The search varies the pressure until the mean nearest-neighbour distance of GaCdCuO3 (P3m1) matches 2.089 Å within 0.002 Å, using r2SCAN in VASP. Only the settings 0, 4, 8 and 12 GPa are available for this search.

Starting at 0 GPa, the calculation gives 2.100 Å.

The value so far is too high. Since pressure usually brings the atoms closer together, the search moves to 4 GPa, which gives 2.088 Å.

This result is close enough to 2.089 Å, and the search ends after two runs.

An interpolation between the runs puts the exact value of 2.089 Å near 3.67 GPa.